At what biaxial strain in the (10-10) plane does the volume per atom of SiSn3O8 (R-3) reach 10.45 Å³, within 0.04 Å³? Calculations with PET-OMat-S in UPET were used to find out. Calculations are available only at the following settings: -3, -1.5, 0, +1.5 and +3 %.

A first calculation at +1.5 % yields 10.65 Å³. The value so far is too high. Since stretching a crystal usually gives it more volume, the next setting to try is -1.5 %, which gives 10.24 Å³. A straight line through the last two runs reaches the target at about 0.0 %. The nearest available setting is 0 %, which gives 10.44 Å³. This is within the tolerance of the target, so the search stops here after three runs.